What biaxial strain in the (001) plane gives Zr3HfO8 (P-4m2) an effective electron mass of 0.880 mₑ, within 0.004 mₑ? PBE calculations in Quantum ESPRESSO provide the answer. Calculations are available only at -1.5, -0.75, 0, +0.75 and +1.5 %.

A first run at +1.5 % yields 0.864 mₑ. Too low at the end of the range: the first run leaves only one side to search. Running 0 % next gives 0.898 mₑ. Through the last two results, a straight line meets the target at about +0.79 %, so the next run is at +0.75 %. It gives 0.878 mₑ. The search therefore ends, since the result is within the tolerance.